**Matching a target formation energy within crystals that contain indium**

Goal: among 8 crystals that contain indium, one with a formation energy of −1.0764 eV/atom, within 0.0400 eV/atom. Candidates run one by one with PET-OMAD-S in UPET. Mean atomic mass is known for all candidates and listed here:

| candidate | structure | mean atomic mass (u) |
|---|---|---|
| Al3In2As3P2 | R3m | 60 |
| Al3Ga2In2Sb7 | I-4m2 | 93 |
| In4CuAg | I422 | 105 |
| GaInN2 | Pna2_1 | 53 |
| ScAlInN3 | Cm | 38 |
| Sc6InN7 | R-3m | 34 |
| In4Te2SeS | Fmm2 | 103 |
| Sc2Al2GaInN6 | C2 | 34 |

For crystals that contain indium, earlier results link a higher mean atomic mass mostly to a higher formation energy, which guides the next choice. Run 1 is In4CuAg, with formation energy at −0.0186 eV/atom. This is too high, so a crystal with a lower mean atomic mass is taken next: GaInN2, whose mean atomic mass is 53 u. It gives −0.3005 eV/atom. The result is too high, so Sc6InN7 follows, its mean atomic mass lower at 34 u. Result −1.7666 eV/atom. The last two results, joined by a straight line, reach the target at a mean atomic mass of approximately 43 u. The next candidate is therefore ScAlInN3 (38 u), giving −1.0515 eV/atom. This crystal lies within tolerance of the target, and the search is complete.